Target: shear modulus of 26.8 GPa, within 3.0 GPa, among 11 crystals of space group P3m1. Method PET-OMat-S, program UPET, one candidate per run.

The table below lists the mean nearest-neighbour distance for each candidate, as obtained in earlier calculations.

```
candidate   mean nearest-neighbour distance (Å)
NiPdBiSb                                  2.672
HfMoN                                     2.170
SiGePb2C4                                 2.028
Al3BSbP3                                  2.319
Ga3AsPN                                   2.198
In4Au3Sn2                                 2.897
Zn5FeTe6                                  2.673
Ni2PtIrSi2                                2.355
Al3Ga2InP6                                2.400
TiGe3C4                                   1.997
Si4Ge3Sn5                                 2.543
```

Previous results show that, for crystals of space group P3m1, the mean nearest-neighbour distances and shear moduli mostly move in opposite directions: a larger mean nearest-neighbour distance goes with a lower shear modulus. The choice was made accordingly. For In4Au3Sn2, taken first, the shear modulus is found to be 15.7 GPa. The value falls short of the target. A smaller mean nearest-neighbour distance is chosen, that of Zn5FeTe6 (2.673 Å), giving 18.3 GPa. This is too low, so a crystal with a smaller mean nearest-neighbour distance is taken next: Si4Ge3Sn5, with 2.543 Å. It gives 30.8 GPa. By the linear estimate, the mean nearest-neighbour distance should be about 2.585 Å. Nearest among the remaining crystals: NiPdBiSb, 2.672 Å, giving 27.6 GPa. This crystal is the one sought, and the search ends here.